We want to find the biaxial strain in the (010) plane that brings the volume per atom of SiGe7 (Cm) to 22.9 Å³, give or take 0.1 Å³, using r2SCAN in GPAW 26.7.0. Runs can be done at -2, -1, 0, +1 and +2 %, but not at any setting in between or beyond.

At +2 %, the first result is 23.3 Å³.

Physics helps here: stretching a crystal usually gives it more volume. As the current value is too high, we move to +1 %. The result is 22.9 Å³.

That meets the target of 22.9 Å³. The search is complete after two runs.